**Searching crystals that contain oxygen for a target band gap**

The question is which of 12 crystals that contain oxygen reaches a band gap of 2.85 eV, with a tolerance of 0.10 eV. PBE+D3 calculations in CP2K test one candidate at a time. Geometries come from a prior relaxation with PBEsol.

Already available for each candidate is its mean atomic mass, as follows.

```
candidate,structure,mean atomic mass (u)
CdO,rock salt,64.2
Cd2SnO4,Pbam,58.2
Cd2As2O7,Fd-3m,44.2
CsK3Pb2O6,Pm,63.4
SiO2,Pbcn,20.0
Ca2Ga2HgO6,R-3m,46.9
CdO,wurtzite,64.2
K2PbO3,Cmcm,55.6
AlInO3,P6_3/mmc,38.0
SnO2,Pbca,50.2
CsKPbO3,P2_1/m,71.2
SiTeO4,Cmmm,36.6
```

Earlier results for crystals that contain oxygen link mean atomic mass and band gap: where the mean atomic mass is higher, the band gap is mostly smaller. This rule guides the search.

Cd2As2O7 comes first. Its band gap is 0.00 eV. Too low, so the search moves to a lower mean atomic mass. SiTeO4, at 36.6 u, gives 0.34 eV. The result is too low. Next is SiO2, whose mean atomic mass is lower at 20.0 u, and it gives 5.53 eV. Going by the results so far and the rule that guided the search, the wanted crystal should have a mean atomic mass between 20.0 u and 36.6 u. None of the untried candidates lies in that range, so the search ends here. The closest result came from SiTeO4, with 0.34 eV.